**Tuning the lattice parameter a of La2TiRuO6 (P4/mmm) by pressure**

For La2TiRuO6 (P4/mmm), the lattice parameter a depends on the pressure. Using r2SCAN in VASP, we search for the pressure that gives 3.9311 Å, within 0.0020 Å. Consider only 0, 2, 4, 6 and 8 GPa, since runs at any other setting are not possible here.

Start with 4 GPa. The result is 3.9538 Å. The value so far is too high. Since pressure usually shortens the lattice parameters, the next setting is 8 GPa. It gives 3.9303 Å. The tolerance is satisfied, and the search is complete. An interpolation between the calculated points places an exact 3.9311 Å at roughly 7.86 GPa.